Finding the pressure that gives ZnCd2SeS2 (P3m1) a target density

The aim is to find the pressure at which ZnCd2SeS2 (P3m1) has a density of 5.34 g/cm³ (tolerance 0.02 g/cm³). Calculations were run with PBEsol in VASP. The available settings are limited to 0, 1.5, 3, 4.5 and 6 GPa.

At 1.5 GPa, the starting point, the result is 5.12 g/cm³. The value so far is too low. Since pressure raises the density, the next run used 4.5 GPa, which gave 5.34 g/cm³. That lies close enough to 5.34 g/cm³, and the search stops after two runs.